The question is which of 13 crystals that contain silicon has a minimum direct gap of 2.66 eV, to within 0.20 eV. The minimum direct gap is calculated for one candidate at a time with VASP at the r2SCAN level. Structural relaxation had been carried out in advance with PBE.

The following table lists the known mean atomic mass of all candidates.

```
candidate	structure	mean atomic mass (u)
YInSi2O7	C2	33.8
HfSiC2	R3m	57.6
SnSiO4	I4_1/amd	35.1
HfSiO4	Ima2	45.1
Mg2SiO4	I4/mmm	20.1
GeSiO3	Amm2	29.7
Si7Sn	P-4m2	39.4
CdSi2SnO7	C2	36.3
ZrSiC2	P3m1	35.8
Si2PbC3	P3m1	49.9
SiO2	I-4	20.0
Si4SnC5	R3m	29.1
SiGeSn2O8	Immm	38.8
```

Earlier results for crystals that contain silicon show that those with a higher mean atomic mass mostly have a smaller minimum direct gap, and this guides the choice of candidate. We begin with Mg2SiO4, which gives 5.07 eV. The next candidate, SnSiO4, has a higher mean atomic mass, namely 35.1 u, since the last result was too high. Its value is 2.66 eV. The target of 2.66 eV is matched to within the tolerance, and the search among the crystals stops here.